# Which biaxial strain in the (001) plane brings TiBi2S6 (Fdd2) to the wanted volume per atom?

The task is to find the biaxial strain in the (001) plane that brings the volume per atom of TiBi2S6 (Fdd2) to 36.64 Å³, within 0.09 Å³. Calculations with PBE in ABINIT answer it. At present the workflow accepts just the settings -1.5, -0.75, 0, +0.75 and +1.5 %.

We start at 0 % and get 35.76 Å³.

The result so far is too low. Since stretching a crystal usually gives it more volume, the search moves to +1.5 %, which gives 36.66 Å³.

The result matches 36.64 Å³ within the tolerance, and the search stops after two runs.

By interpolation, the setting for exactly 36.64 Å³ is about +1.467 %.